Share of Sc replaced by Zr and the lattice parameter a of ScRuP (P-62m)

The task is to locate the share of Sc replaced by Zr for which the lattice parameter a of ScRuP (P-62m) equals 6.556 Å, with a tolerance of 0.004 Å. All runs use PBE in Quantum ESPRESSO 7.5. Runs can be carried out at 0, 33.3, 66.7 and 100 %, and at no other settings.

For the first run, at 33.3 %, the value obtained is 6.523 Å.

This is below the target, and a single run does not show in which direction to move, so a second run is made at 0 %. It gives 6.556 Å. The result is close enough to the target value of 6.556 Å, so the search ends after two runs.